Reaching a target volume per atom in TiSe5 (Cmcm) by varying the biaxial strain in the (010) plane

Goal: a volume per atom of 23.69 Å³ for TiSe5 (Cmcm), within 0.07 Å³, by choosing the biaxial strain in the (010) plane. Method: r2SCAN+D3(BJ), run in VASP. Runs are available only at -1.2, 0, +1.2 and +2.4 %.

We begin at 0 %. The result is 24.14 Å³.

At this point the value is too high. A known fact helps here: stretching a crystal usually gives it more volume. It points the search toward -1.2 %. The value for -1.2 % is 23.66 Å³.

That result is close enough to the target of 23.69 Å³. The search stops here.